The goal is a strain normal to the plane of -0.87 % for AlBN2 (P3m1), give or take 0.08 %. The question is what biaxial strain in the (0001) plane gets there. We use PBEsol calculations in the unnamed plane-wave code to find out. Runs were possible at a fixed set of settings only. These were -3, -1.5, +1.5 and +3 %.

A first calculation at +1.5 % gives -0.41 %.

The search tries +3 % next and gets -0.83 %. The reason for this choice is simple. The value was too high, and a crystal that is stretched in a plane usually gets thinner across it. The target is reached, and the search ends after two runs.